# Searching films with (100) faces for one with a wanted surface energy

Here is how I searched the 12 films with (100) faces for one with a surface energy of 0.607 J/m², to within 0.100 J/m². Each surface energy was calculated separately with r2SCAN in VASP 6.6.1. From earlier calculations, the mean nearest-neighbour distance of each candidate is already known, as the table below shows.

| candidate | crystal structure | film | mean nearest-neighbour distance (Å) |
|---|---|---|---|
| GaSb(100) | I-4m2 | 8.2 Å | 2.798 |
| Sc5InN6(100) | C2/m | 4.8 Å | 2.208 |
| In5As4P(100) | I-4m2 | 8.6 Å | 2.599 |
| RhW(100) | Pmma | 11.0 Å | 2.650 |
| Sc3CoC4(100) | Immm | 6.8 Å | 1.821 |
| FeB2(100) | Pnma | 9.6 Å | 1.798 |
| KMgBi(100) | P4/nmm | 7.3 Å | 3.126 |
| In3Sb2As(100) | I-4m2 | 4.5 Å | 2.703 |
| RbAuI3(100) | C2/m | 11.7 Å | 2.850 |
| Sn3TeSe2(100) | Immm | 4.4 Å | 2.791 |
| TiNbO4(100) | I-4m2 | 3.9 Å | 1.876 |
| In2AsN(100) | Pmn2_1 | 7.8 Å | 2.230 |

The choice was guided by earlier results for films with (100) faces, where those with a larger mean nearest-neighbour distance mostly have a lower surface energy. I started with Sc3CoC4(100), whose surface energy came out at 2.338 J/m². Being too high, the result pointed to a crystal with a larger mean nearest-neighbour distance. That was In5As4P(100), at 2.599 Å, with a result of 0.589 J/m². That matches 0.607 J/m², so this crystal is the one the search was after.